The search covers 9 crystals of three elements. The goal is a bulk modulus of 66.7 GPa, within 5.0 GPa. One by one, candidates get an AM05 calculation in Quantum ESPRESSO.

The volume per atom of every candidate is already known from earlier calculations. Here they are.

\begin{tabular}{lr}
\hline
candidate & volume per atom (Å³) \\
\hline
VFeP (half-Heusler) & 12.2 \\
LuYO3 (P3m1) & 12.7 \\
CsGeBr3 (cubic perovskite) & 33.6 \\
TiCO4 (F-43m) & 16.4 \\
MgCdTe2 (P-4m2) & 34.3 \\
CsGeCl3 (cubic perovskite) & 29.1 \\
Li2AlPt (F-43m) & 13.5 \\
VFeBi (half-Heusler) & 16.7 \\
MgCdSe2 (P-4m2) & 27.5 \\
\hline
\end{tabular}

Earlier results give a useful hint, at least for crystals of three elements. The volumes per atom and bulk moduli mostly move in opposite directions. So a candidate with a larger volume per atom likely has a lower bulk modulus.

1. The first candidate is CsGeBr3. Its bulk modulus comes out at 23.6 GPa.
2. That is too low. So the next crystal should have a smaller volume per atom. We pick MgCdSe2, with 27.5 Å³. It gives 47.2 GPa.
3. That falls short. Next is VFeBi, whose volume per atom is smaller at 16.7 Å³. The calculation yields 157.2 GPa.

So the search comes up empty. The wanted volume per atom should sit between 16.7 Å³ and 27.5 Å³. That follows from the results so far and from the rule that guided the search. But none of the remaining candidates lies in that range. The closest was MgCdSe2, with 47.2 GPa.